The task is to find the pressure that brings the density of SrCaHf2O6 (P4/mmm) to 7.019 g/cm³, within 0.010 g/cm³, with PET-MAD-S 1.6 calculations in UPET. Runs could be performed at 0, 2, 4, 6 and 8 GPa and at no other settings.

The first run, at 2 GPa, gives 7.091 g/cm³.

The result is too high, and because pressure raises the density, the search moves to 0 GPa, where the value is 7.014 g/cm³. The result meets the target of 7.019 g/cm³ within the tolerance, so the search stops here.